The biaxial strain in the (110) plane at which the band gap of HfTiO4 (P-42_1m) reaches 2.27 eV, within 0.01 eV, is sought. It is determined by calculations with PBE in VASP 6.6.1. Only the settings -2.4, -1.6, -0.8 and 0 % can be used for runs.

A first calculation is made at -0.8 %, with the result 2.31 eV. The value is above the target, and the direction of change is not yet known, so 0 % is tried next. It gives 2.27 eV. With this result inside the tolerance, the search is complete after two runs.